The task is to find the biaxial strain in the (0001) plane at which BeCdSeS (P3m1) has a phonon-limited hole mobility at 300 K of 67.3 cm²/(V s), within 0.7 cm²/(V s). For this, calculations are made with PBEsol in Quantum ESPRESSO 7.5. Mobilities combine HSE06 bands (VASP) with GGA electron–phonon couplings (Quantum ESPRESSO). Runs are restricted to a fixed set of settings, namely -2.25, -1.5, -0.75 and 0 %.

A value of 63.3 cm²/(V s) is found in the first run, which is made at 0 %.

The search was started at an extreme setting, and the result came out too low. Only one direction is left open. With −1.5 %, the next run yields 71.7 cm²/(V s).

A straight line through the last two runs reaches the target at about −0.71 %. The nearest setting available is −0.75 %, where 67.7 cm²/(V s) is obtained.

This is within the tolerance, so the search is complete.